For SiGe (Pm), which share of Ge replaced by C gives a mean nearest-neighbour distance of 2.2965 Å? A result within 0.0300 Å counts. We find out with PBE in GPAW 26.7.0. Pick from 0, 12.5, 50, 87.5 and 100 %. Those are the only settings we can run.

First run: at 0 %, we get 2.4083 Å. The first run sat at one end of the settings, and the value was too high. There is nowhere to go but the other way. So the next run uses 12.5 %, which gives 2.2836 Å. This is close enough to the target of 2.2965 Å, and we stop after two runs.